Calculations with r2SCAN in the unnamed code are used to identify, among 12 crystals that contain carbon, a crystal with a density of 3.0 g/cm³, within 0.3 g/cm³. Candidates are taken one at a time. The table below lists each candidate together with its mean atomic mass, which is already known.

```
candidate,mean atomic mass (u)
HfTiPC (P4/mmm),67
Si5C3 (R3m),22
W2SiC (Pmm2),102
Zr3Al4C6 (R-3m),35
YC2 (I4/mmm),38
Ta2NbCN2 (Pm),82
TiTaC2 (P4/mmm),63
Ti4CN3 (Cmmm),31
Ti6C5 (C2/m),32
HfTa2CN2 (P3m1),97
ZrCoBC (P4/nmm),43
ZrTa2C3 (P2_1/m),82
```

For crystals that contain carbon, a higher mean atomic mass has in earlier results usually been accompanied by a higher density. The next candidate was selected accordingly. Starting with W2SiC, the calculated value is 12.9 g/cm³. To lower the result, a candidate with a lower mean atomic mass is selected: Ti6C5 (32 u), giving 4.7 g/cm³. This result is too high, so a crystal with a lower mean atomic mass is taken next: Si5C3, with 22 u. It gives 3.0 g/cm³. Its value lies within the tolerance, and it is thus the crystal sought.